Exercise: setting the volume per atom of V2FeAuO7 (C2) by changing the biaxial strain in the (001) plane

Here the task is to tune the biaxial strain in the (001) plane until the volume per atom of V2FeAuO7 (C2) is 13.415 Å³, within 0.010 Å³. The runs are done with PBE in VASP. The settings you can choose from are 0, +0.5, +1 and +1.5 %, and nothing in between can be run.

Our first run is at 0 %. The result is 13.330 Å³. So far the value is too low. Since stretching a crystal usually gives it more volume, the next run uses +1 %, which gives 13.491 Å³. A straight line through the last two runs reaches the target at about +0.53 %. The nearest available setting is +0.5 %, which gives 13.410 Å³. This lies within the tolerance of the target, so no further runs are needed.